## Finding a suitable ionisation energy among films with (100) faces

The question addressed here is which of 8 films with (100) faces reaches an ionisation energy of 4.652 eV, allowing a deviation of 0.040 eV. Candidates were calculated singly with AM05 in SIESTA 5.4.2. The geometries were taken from an earlier relaxation performed with r2SCAN. The following table lists the band gap of each candidate, taken from earlier calculations.

| candidate | crystal structure | film | band gap (eV) |
|---|---|---|---|
| GaIn2Sb3(100) | Imm2 | 6.8 Å | 0.3 |
| GeSnO4(100) | I-4m2 | 5.8 Å | 1.2 |
| Si3Sn(100) | C2/m | 9.9 Å, H-capped | 1.0 |
| YAl2N3(100) | P2_1/m | 11.1 Å | 0.1 |
| Al4GaSb5(100) | Imm2 | 8.7 Å | 0.8 |
| Sc3InN4(100) | I4/mmm | 9.0 Å | 1.2 |
| In2CuAsSe2(100) | I-4m2 | 4.2 Å | 0.6 |
| BaZn2P2(100) | I4/mmm | 7.9 Å | 0.3 |

For films with (100) faces, earlier results indicate that the ionisation energy is mostly higher where the band gap is larger. The choice of candidates follows this tendency. The search begins with BaZn2P2(100), which gives 3.615 eV. The next candidate is Al4GaSb5(100), selected for its larger band gap of 0.8 eV, since the previous value was too low. Its result is 4.636 eV. Since the value is within the tolerance, this crystal is identified as the one sought, and no further candidates need to be examined.